For TaC (rock salt), a lattice parameter a of 4.373 Å is wanted, with a tolerance of 0.003 Å. The pressure is changed from run to run, and the lattice parameter a is calculated each time with PET-OMAD-S in UPET 0.3.1. Runs are restricted to a fixed set of settings, namely 0, 5, 10 and 15 GPa.

The first run is made at 10 GPa, and a value of 4.395 Å is obtained. So far the result is too high. It is known that pressure usually shortens the lattice parameters. Accordingly, 15 GPa is tried next, and 4.374 Å is obtained. The result is close enough to the target, 4.373 Å, and no further runs are needed. In total, two runs were made.